**A target mean nearest-neighbour distance among crystals that contain niobium**

We want a crystal with a mean nearest-neighbour distance of 2.228 Å, to within 0.020 Å, from a list of 11 crystals that contain niobium. The calculations, with SevenNet-l3i5 in SevenNet, go one candidate at a time. The following table shows the mean atomic mass of each candidate, a property available before the search begins.

```
candidate	mean atomic mass (u)
Nb2CN (P-3m1)	52.96
HfNbMo2 (P2/m)	115.82
NbCrP (Pnma)	58.63
NbMoSi2Ge2 (Cm)	65.05
Ba2ZrNbO6 (Fm-3m)	55.48
NbAl5CuW (P4/mmm)	59.40
TiNb2N3 (P-3m1)	45.95
SrLi2TaNbO7 (P4/mmm)	40.61
NbReP (Pnma)	103.36
HfNbW2N4 (P3m1)	86.89
RbNbO3 (cubic perovskite)	45.27
```

For crystals that contain niobium, earlier results suggest a useful rule: where the mean atomic mass is higher, the mean nearest-neighbour distance is mostly larger too. This helps decide which candidate to try.

We start with TiNb2N3. Its mean nearest-neighbour distance is 2.178 Å.

The result is below the target. Turning to a crystal with a higher mean atomic mass, we pick Nb2CN (52.96 u) and get 2.231 Å.

That result lies within the tolerance, which makes this crystal the one being sought. The search ends after two runs.